Calculations with PBE in Quantum ESPRESSO 7.5 are used to find a suitable thickness of a film with (110) faces for SiS2 (I-42d). The target is a mean nearest-neighbour distance of 2.104 Å. The tolerance is 0.002 Å. The available settings are limited to 6, 8, 10 and 12 Å.

The starting setting is 8 Å. The calculated value there is 2.080 Å. This value is too low. A single run does not show which direction raises it. A second run is therefore made at 12 Å. It gives 2.105 Å. The target of 2.104 Å is reached within the tolerance. The search stops after two runs.